The question addressed here is which of 10 crystals of space group Cm reaches a minimum direct gap of 0.465 eV, with a tolerance of 0.040 eV. It is answered by calculating the minimum direct gap with PBE in SIESTA, candidate by candidate. Earlier calculations provide the mean nearest-neighbour distance for every candidate, as given in the following table.

| candidate | mean nearest-neighbour distance (Å) |
|---|---|
| Si7Ge5 | 2.4083 |
| Al2GaIn3As3P3 | 2.4640 |
| ZrHf2SiO8 | 1.9030 |
| MgZnSn2O6 | 2.0295 |
| GaInP2 | 2.4492 |
| AlGa2As3N6 | 1.9155 |
| Al5In3Sb4As2P2 | 2.5578 |
| Al3Ga3In2N8 | 1.9554 |
| LuScIn2N4 | 2.3127 |
| Hf4Se3S5 | 2.5855 |

Previous results for crystals of space group Cm suggest that the minimum direct gap is mostly smaller when the mean nearest-neighbour distance is larger, and the candidates are chosen accordingly.

MgZnSn2O6 is taken as the starting candidate, and its minimum direct gap is found to be 1.435 eV.

With the value too high, LuScIn2N4 is chosen next for its larger mean nearest-neighbour distance of 2.3127 Å. The calculation returns 0.994 eV.

Too high, so Al2GaIn3As3P3 is tried next, with a larger mean nearest-neighbour distance of 2.4640 Å. Its result is 0.863 eV.

That is too high, so the next candidate has a larger mean nearest-neighbour distance: Hf4Se3S5, at 2.5855 Å. It gives 0.320 eV.

A linear estimate from the two most recent results places the target near a mean nearest-neighbour distance of 2.5531 Å. The closest remaining candidate is Al5In3Sb4As2P2 (2.5578 Å), which yields 0.398 eV.

After five runs, the search is closed without a result. The rule used to select candidates, taken together with the values already computed, places the required mean nearest-neighbour distance between 2.4640 Å and 2.5578 Å. No untried candidate lies in this range. Of the crystals examined, Al5In3Sb4As2P2 came nearest, with 0.398 eV.